Using PBEsol in GPAW, I searched for the biaxial strain in the (0001) plane at which the calculated Fermi velocity of WN (WC type) equals 7.402 ×10⁵ m/s to within 0.030 ×10⁵ m/s. Calculations can be carried out only at the following settings: -3, -1.5, 0, +1.5 and +3 %.

The first run, at +1.5 %, gave 7.214 ×10⁵ m/s. The result is too low, but one point cannot show the direction of change, so I added a run at −1.5 %. This gave 7.413 ×10⁵ m/s. This lies within the tolerance around the target of 7.402 ×10⁵ m/s, so I ended the search after two runs. From the runs performed, I estimate that exactly 7.402 ×10⁵ m/s corresponds to about −1.33 %.